Search among crystals that contain nitrogen for a given elastic constant C11

The task is to find which of 16 crystals that contain nitrogen has an elastic constant C11 of 176.00 GPa, within 20.00 GPa. The elastic constant C11 is calculated for one candidate at a time with PBEsol in VASP.

Earlier calculations provide the formation energy for every candidate, as given in the following table.

| candidate | formation energy (eV/atom) |
|---|---|
| B3P2N (P3m1) | -0.308 |
| ScBN2 (P4/mmm) | -0.076 |
| ScTi3N4 (Pm-3m) | -1.960 |
| ScAl2InN4 (P4/mmm) | -0.958 |
| Hf3CN2 (P6_322) | -1.581 |
| Ag4BrN (P-43m) | 0.542 |
| YScIn2N4 (P3m1) | -0.868 |
| BeAl2SiN4 (I-42m) | -1.399 |
| Hf2NbC2N (I4mm) | -1.239 |
| Sc2Ga3InN6 (P-3m1) | -0.732 |
| Ca3PN (Pm-3m) | -1.103 |
| ZnCd2N2 (I4/mmm) | 0.402 |
| Si3N4 (P6_3/m) | -1.262 |
| YGaN2 (P4/mmm) | -0.787 |
| ScAl2InN4 (I-4) | -1.150 |
| Sc3MoN (Pm-3m) | -0.598 |

In earlier work on crystals that contain nitrogen, crystals with a higher formation energy have mostly shown a lower elastic constant C11. The next candidate is chosen with this in mind. The search began with ScTi3N4. Its elastic constant C11 came out as 554.27 GPa. The result exceeds the target. The next candidate is therefore ScBN2, whose formation energy is higher at -0.076 eV/atom. Its result was 467.45 GPa. The value lies above the target. The next calculation was for Ag4BrN, which has a higher formation energy (0.542 eV/atom), and the result was 51.20 GPa. The straight line through the two latest results met the target at a formation energy of about 0.357 eV/atom, and ZnCd2N2, at 0.402 eV/atom, was the nearest candidate left. It gave 178.69 GPa. This identifies the crystal in question, and no further candidates were examined.